### The minimum direct gap of crystals of two elements and the search for a target value

Task: find which of 10 crystals of two elements has a minimum direct gap of 3.6 eV within 0.2 eV, calculating the minimum direct gap with PBE0 in VASP 6.6.1 for one candidate at a time. Before these calculations, the structures were relaxed using PBEsol.

The table gives the known mean atomic mass for every candidate.

| candidate | structure | mean atomic mass (u) |
|---|---|---|
| Na2Te | antifluorite | 57.86 |
| Si3N4 | I-43d | 20.04 |
| CaCl2 | Pnnm | 36.99 |
| BaS | rock salt | 84.70 |
| MnF2 | P4_2/mnm | 30.98 |
| GeO2 | P4_12_12 | 34.88 |
| Na3As | P6_3/mmc | 35.97 |
| InN | NiAs type | 64.41 |
| OsS2 | Pnnm | 84.78 |
| MgH2 | rutile | 8.77 |

The choice is guided by earlier results for crystals of two elements: a higher mean atomic mass mostly means a smaller minimum direct gap. Start with OsS2: 1.8 eV. The result is too low. InN, with the lower mean atomic mass of 64.41 u, follows and gives 1.1 eV. Against the rule of thumb, InN lands further from the target. Mean atomic mass alone does not decide, and the search goes on. As the result is too low, the search moves to a lower mean atomic mass and takes CaCl2 (36.99 u), which comes out at 7.8 eV. A linear estimate places the target near a mean atomic mass of 54.18 u. Of the remaining candidates, Na2Te (57.86 u) is closest and yields 3.5 eV. The result meets 3.6 eV within the tolerance, and this crystal is the one looked for.